# Selecting from crystals of space group Pmm2 by longitudinal speed of sound

Among 12 crystals of space group Pmm2, we look for one with a longitudinal speed of sound of 5.08 km/s, within 0.06 km/s. Each candidate is calculated in turn, using EAM in LAMMPS.

From earlier calculations, the candidates have these values of mean nearest-neighbour distance:

```
candidate	mean nearest-neighbour distance (Å)
Co2Ni2CuPd3	2.5614
Fe3NiPdPt	2.5448
Fe3Co2Ni7	2.5019
Fe2Co2Ni3Pt	2.5052
Cu2AgAu	2.7025
Co6NiPt	2.4924
FeCoPt2	2.5799
CuPtMo2	2.7306
FeCo7	2.5025
FeCoNi	2.5004
Ag2AuPd	2.8149
Co2Ni6Pd3Pt	2.5444
```

In earlier results for crystals of space group Pmm2, candidates with a larger mean nearest-neighbour distance have mostly had a lower longitudinal speed of sound, which points the search in a useful direction. Our first choice is FeCoPt2. Its longitudinal speed of sound is 4.32 km/s. The value is below the target, so we turn to a crystal with a smaller mean nearest-neighbour distance. For Co6NiPt, at 2.4924 Å, the result is 5.02 km/s. The result for Co6NiPt, 5.02 km/s, lies within the tolerance, so we stop here.